## Finding a crystal with a set maximum gap near the Fermi level among niobium-doped crystals

One of 10 niobium-doped crystals is wanted whose maximum gap near the Fermi level is 1.1 eV within 0.1 eV. The maximum gap near the Fermi level comes from r2SCAN runs in the unnamed code, one crystal per run.

The distance to the site's neighbours of each candidate is known from earlier calculations:

```
candidate   crystal structure                             defect  mean distance to neighbours (Å)
La2Ti2O7               Cmc2_1         Nb-doped, cell of 44 atoms                             1.97
SiGeSn2O8                Cmm2         Nb-doped, cell of 48 atoms                             2.04
Ba2SnO4                I4/mmm         Nb-doped, cell of 35 atoms                             2.07
Ba2TiSnO6               Fm-3m         Nb-doped, cell of 40 atoms                             2.00
CdSnO3                    R32         Nb-doped, cell of 40 atoms                             2.02
Ba4Ta2O9               P6_3/m         Nb-doped, cell of 30 atoms                             1.88
Ti2GaPt2Sb              I-42d         Nb-doped, cell of 24 atoms                             2.90
ZnGeAs2                 I-42d         Nb-doped, cell of 40 atoms                             2.50
WMoTe4                      –  Nb-doped, sheet, cell of 36 atoms                             2.78
Si3N4                    P31c         Nb-doped, cell of 56 atoms                             1.97
```

Earlier results for niobium-doped crystals show that those with a larger distance to the site's neighbours mostly have a smaller maximum gap near the Fermi level. This guides the choice of candidates.

First run: Nb-doped Ba2SnO4, giving 3.4 eV.

Too high, so next comes a crystal with a larger distance to the site's neighbours: Nb-doped WMoTe4, at 2.78 Å. It gives 1.1 eV.

That is the crystal sought. Search complete after two runs.